Using PBEsol in VASP, the electronic permittivity is calculated for one candidate after another, in order to find which of 13 crystals that contain oxygen reaches 6.4 within 0.1.

For each candidate, the minimum direct gap has already been calculated. The values are as follows.

| candidate | structure | minimum direct gap (eV) |
|---|---|---|
| LaYAl2O6 | R32 | 4.569 |
| Zr2HfTiO8 | I-42m | 3.543 |
| CaTiO3 | Pnma | 2.401 |
| NbBiO4 | P2/c | 2.219 |
| BaHgO2 | R-3m | 2.699 |
| YGaO3 | cubic perovskite | 3.416 |
| Li2CO3 | C2/m | 4.635 |
| AlAsO4 | P3_221 | 4.021 |
| LaCuO2 | P6_3/mmc | 2.433 |
| Sr2SnO4 | Cmce | 3.147 |
| PbSb2O6 | P-31m | 2.315 |
| Sc2SiSnO7 | Cm | 4.060 |
| Rb2TaNbO6 | Fm-3m | 1.693 |

Among crystals that contain oxygen, the electronic permittivity has in earlier results mostly fallen as the minimum direct gap rises, and the search is guided accordingly.

The first crystal calculated is AlAsO4, with a result of 2.8. Since the value is too low, a candidate with a smaller minimum direct gap is chosen, namely Rb2TaNbO6 (1.693 eV). The calculation gives 6.3. The search is thus complete: this crystal meets the requirement within the tolerance.